The aim is to find which of 13 films that contain scandium has a band gap of 3.287 eV, within 0.100 eV. The band gap is calculated with PBEsol in VASP, one candidate at a time. For each candidate, the mean nearest-neighbour distance has been computed before. The following table lists these values.

| candidate | crystal structure | film | mean nearest-neighbour distance (Å) |
|---|---|---|---|
| LaY2ScO6(010) | – | 8 Å, Sc at the surface | 2.09 |
| Sc3Ga2N5(001) | C2/m | 9.8 Å | 2.02 |
| Sc2O3(10-11) | R-3c | 4.4 Å | 1.99 |
| Sc2TiSiO7(010) | Cm | 4.3 Å | 1.77 |
| YScAl2N4(11-20) | R-3m | 7.8 Å | 2.03 |
| Sc2GaN3(110) | I4/mmm | 6.6 Å | 2.12 |
| YSc2AlN4(010) | Cm | 6.3 Å | 1.97 |
| Sc5Al6In9(111) | – | 13 Å, Al at the surface | 3.05 |
| YScAlN3(11-20) | P3m1 | 9.5 Å | 2.04 |
| ScAgGe(10-10) | P-62m | 9.8 Å | 2.67 |
| ScTaAlGa(110) | Pmm2 | 7.1 Å | 2.72 |
| Sc2BiSeBrO3(101) | – | 7 Å, Se at the surface | 2.13 |
| YScIn2N4(11-20) | R-3m | 8.3 Å | 2.21 |

Earlier results for films that contain scandium show that those with a larger mean nearest-neighbour distance mostly have a smaller band gap. This trend guides the choice of the next candidate.

The search starts with Sc2BiSeBrO3(101). Its calculated band gap is 2.584 eV. Since the last result is too low, YSc2AlN4(010) is chosen next for its smaller mean nearest-neighbour distance of 1.97 Å. The calculation gives 1.606 eV. The result for YSc2AlN4(010) moved away from the target, contrary to the rule of thumb, so the mean nearest-neighbour distance is evidently not all that counts. The search continues. To raise the value toward the target, we move to a smaller mean nearest-neighbour distance with Sc2TiSiO7(010), whose mean nearest-neighbour distance is 1.77 Å. Its result is 3.225 eV. The result falls within the tolerance, so this crystal is the one sought, found after three runs.